# Memo: biaxial strain in the (11-20) plane needed to reach a target band gap for Si3N4 (P6_3/m)

To find the biaxial strain in the (11-20) plane that brings the band gap of Si3N4 (P6_3/m) to 3.98 eV (within 0.03 eV), a series of PBEsol calculations was run in GPAW. Runs are available only at 0, +1, +2 and +3 %.

Starting at 0 % yields 4.17 eV. Run one was made at the end of the range and returned too high a value. That leaves settings on one side only. +2 % comes next and gives 3.79 eV. The next setting comes from a straight line through the last two runs, which hits the target at roughly +1.0 %. Nearest available is +1 %, with 3.98 eV. The result meets the target (3.98 eV) within tolerance. Search complete.